Finding a target refractive index at 193 nm among crystals that contain tin

Which of 10 crystals that contain tin has a refractive index at 193 nm of 1.617, within 0.040? We calculate the refractive index at 193 nm with rev-vdW-DF2 in VASP 6.6.1, one candidate at a time.

The table lists the band gap for each candidate. These values come from earlier calculations.

```
candidate        band gap (eV)
SnS2 (P6_3mc)             1.00
Sn2O3 (R-3)               2.44
GeSnO3 (R-3)              2.68
TiSn3Se7S (Pm)            0.00
SnS (Cmcm)                0.33
Mg2ZnSn3O6 (Pm)           1.39
GeSn3O6 (R3)              2.58
SnPb5O8 (P-1)             2.34
Ge3SnO6 (R3)              2.94
SnS2 (P6_3/mmc)           0.00
```

Earlier results for crystals that contain tin show that a larger band gap mostly goes with a higher refractive index at 193 nm. This guides the choice.

1. For GeSn3O6, the first candidate, the refractive index at 193 nm is 2.011.
2. Since the result is too high, we choose a crystal with a smaller band gap. This is Mg2ZnSn3O6, at 1.39 eV. Its result is 1.590.

That matches the target. The search stops here.